We look for a crystal with a change in volume per atom of 4.44 %, within 0.20 %, among 11 point defects in crystals that contain oxygen. Candidates are calculated one at a time with SevenNet-l3i5+D3(BJ), using SevenNet. Earlier calculations give the distance to the site's neighbours of each candidate, as listed below.

<table>
<tr><th>candidate</th><th>crystal structure</th><th>defect</th><th>mean distance to neighbours (Å)</th></tr>
<tr><td>LaClO</td><td>P4/nmm</td><td>As-doped, cell of 24 atoms</td><td>2.662</td></tr>
<tr><td>Be4TeO7</td><td>F-43m</td><td>Sb-doped, cell of 48 atoms</td><td>2.034</td></tr>
<tr><td>Y2SiGeO7</td><td>Cm</td><td>Cl-doped, cell of 33 atoms</td><td>2.133</td></tr>
<tr><td>InGaZnO4</td><td>R3m</td><td>Si-doped, cell of 28 atoms</td><td>1.773</td></tr>
<tr><td>ZrHfGe2O8</td><td>I-4m2</td><td>Sb-doped, cell of 36 atoms</td><td>1.910</td></tr>
<tr><td>LuScSi2O7</td><td>C2</td><td>N-doped, cell of 33 atoms</td><td>1.688</td></tr>
<tr><td>TiSi3O8</td><td>Immm</td><td>N-doped, cell of 36 atoms</td><td>1.792</td></tr>
<tr><td>TaNbO5</td><td>Amm2</td><td>W-doped, +2.4% biaxial strain in the (001) plane, cell of 28 atoms</td><td>2.006</td></tr>
<tr><td>Mg2TiSiO6</td><td>R3</td><td>Bi-doped, cell of 40 atoms</td><td>2.223</td></tr>
<tr><td>Ti2SiGeO8</td><td>Immm</td><td>Er-doped, cell of 36 atoms</td><td>2.139</td></tr>
<tr><td>Ga4GeO8</td><td>C2/m</td><td>Cd-doped, cell of 26 atoms</td><td>2.228</td></tr>
</table>

In earlier results for point defects in crystals that contain oxygen, the distance to the site's neighbours and the change in volume per atom mostly rise together, so that a larger distance to the site's neighbours tends to mean a larger change in volume per atom. The candidates are picked with this in mind. A first calculation for N-doped TiSi3O8 gives a change in volume per atom of 1.24 %. That is too low. A candidate with a larger distance to the site's neighbours is needed, so Er-doped Ti2SiGeO8 (2.139 Å) comes next and gives 3.40 %. A linear estimate from the last two results places the target near a distance to the site's neighbours of 2.306 Å. The closest remaining candidate is Cd-doped Ga4GeO8 (2.228 Å), which gives 4.38 %. This crystal meets the requirement, and the search ends here.